**Which of the crystals that contain calcium has the wanted formation energy?**

Here the question is which of 11 crystals that contain calcium reaches a formation energy of -3.46 eV/atom, within 0.10 eV/atom. The candidates are calculated with r2SCAN in the unnamed code, one at a time.

The following table shows the volume per atom of the candidates, as found in earlier calculations.

| candidate | structure | volume per atom (Å³) |
|---|---|---|
| CaNbO3 | cubic perovskite | 12.772 |
| NaCa2Sb3O10 | P4/mmm | 13.814 |
| Ca2SiO4 | P2_1/c | 13.458 |
| CaBi2O6 | Pmn2_1 | 14.375 |
| Ca2TaAlO6 | Fm-3m | 11.274 |
| CaAlGaSe4 | I-4 | 26.886 |
| SrCaH4 | Pmn2_1 | 13.321 |
| Ba4CaO5 | I4/m | 19.756 |
| SrCaTi2O6 | P4/mmm | 11.679 |
| CaMg3 | Fm-3m | 25.983 |
| CaPb2 | P6_3/mmc | 32.188 |

Among crystals that contain calcium, earlier results show a general pattern: where the volume per atom is larger, the formation energy is mostly higher as well. This helps guide the search.

The first candidate is NaCa2Sb3O10, with a formation energy of -1.93 eV/atom.

This is above the target. A smaller volume per atom should help. SrCaTi2O6 has a volume per atom of 11.679 Å³, and its result is -3.42 eV/atom.

Since the result lies within the tolerance of the target, this is the crystal we were searching for.